Crystals of space group P3m1: selection of a crystal with a given elastic constant C33

This search concerns 17 crystals of space group P3m1, of which one with an elastic constant C33 within 9.0 GPa of 366.8 GPa is to be found. Each candidate is evaluated separately in MACE 0.3.16 with MACE-MPA-0+D3(BJ). The volume per atom of each candidate is known from earlier calculations and is listed below.

\begin{tabular}{lr}
\hline
candidate & volume per atom (Å³) \\
\hline
W2Mo2SeS7 & 18.12 \\
InSiCN & 12.47 \\
Li4I3Cl & 28.11 \\
TiSn2SeS5 & 21.74 \\
Cd3Hg3Se5S & 28.68 \\
BiAsTe2 & 29.74 \\
GdScO3 & 12.65 \\
Mg3Zn2CdS6 & 21.86 \\
GaIn3Se2S2 & 27.20 \\
GaBSbP & 19.25 \\
Zn3Cd3Se5S & 25.16 \\
Ga5InAs6 & 23.88 \\
La5LuO9 & 15.50 \\
Ga2BiN3 & 13.83 \\
Al4SbAs2P & 23.40 \\
GaAlP2 & 20.35 \\
ScAlSe3 & 24.08 \\
\hline
\end{tabular}

In earlier results for crystals of space group P3m1, the volume per atom and the elastic constant C33 mostly move in opposite directions: a larger volume per atom goes with a lower elastic constant C33. This trend is used in selecting the next candidate.

Starting with Li4I3Cl, a value of 18.8 GPa was obtained. Being below the target, the result points to a smaller volume per atom. For InSiCN (volume per atom 12.47 Å³), the calculation gave 364.9 GPa. The value falls within the tolerance, so the search was stopped at this crystal.